### Tuning the volume per atom of InAlSb2 (P3m1) through the biaxial strain in the (0001) plane

The question here is which biaxial strain in the (0001) plane brings the volume per atom of InAlSb2 (P3m1) to 32.8 Å³ within 0.1 Å³. It is answered with PBE calculations in CP2K 2026.2. At settings other than -1.2, 0, +1.2 and +2.4 %, no runs could be done.

We start at 0 %, which gives 33.4 Å³.

Up to this point the value was too high. It is known that stretching a crystal usually gives it more volume, so the search moved to -1.2 % and obtained 32.8 Å³. This is within the tolerance, so the search ended after two runs.